We have 15 crystals of space group Immm, and we want to find one with a formation energy of -1.38 eV/atom, within 0.06 eV/atom. The formation energy is calculated with PBE in VASP 6.6.1, one candidate at a time. The table below lists the mean atomic mass of each candidate, which is already known:

| candidate | mean atomic mass (u) |
|---|---|
| CaLu2Ga8Co3 | 80.3 |
| Ti9Co4NiGe8 | 59.4 |
| Sc3Ni4Si4 | 43.8 |
| SmV10Mo2 | 65.5 |
| IrRu2 | 131.5 |
| Li2PdSe2 | 55.6 |
| Au2Pd3 | 142.6 |
| Li2PdO2 | 30.5 |
| Mg4ZnO5 | 24.3 |
| DyEr2Al8Co3 | 63.5 |
| Al8Ni2Cu4IrRu | 55.0 |
| Pb7Se5S2 | 136.4 |
| Zr3Fe4Si4 | 55.4 |
| Y3Mn6Pb5 | 116.6 |
| ZrHfB4 | 52.2 |

Let us use what is already known about crystals of space group Immm. For these crystals, earlier results show that a higher mean atomic mass mostly comes with a higher formation energy, and this helps us decide which candidate to try. We begin the search with Y3Mn6Pb5. The result is 0.05 eV/atom. Since the value exceeds the target, the next candidate should have a lower mean atomic mass. The calculation for Li2PdO2, whose mean atomic mass is 30.5 u, gives -1.39 eV/atom. Because this result is within the tolerance, this crystal is the one we were looking for.